r2SCAN+D4 calculations in VASP 6.6.1 are used to find the biaxial strain in the (001) plane at which BaO (rock salt) has an in-plane stress of -1.856 GPa, to within 0.400 GPa. The available settings are -2.4, -1.2, +1.2 and +2.4 %, and no runs can be made at other values.

Initial setting +1.2 % gives 1.663 GPa. The last result is too high, and more stretching needs more tensile stress. The next run therefore uses -1.2 % and gives -1.951 GPa. This is within the tolerance, so the search ends. Exactly -1.856 GPa corresponds to about -1.14 %, by interpolation.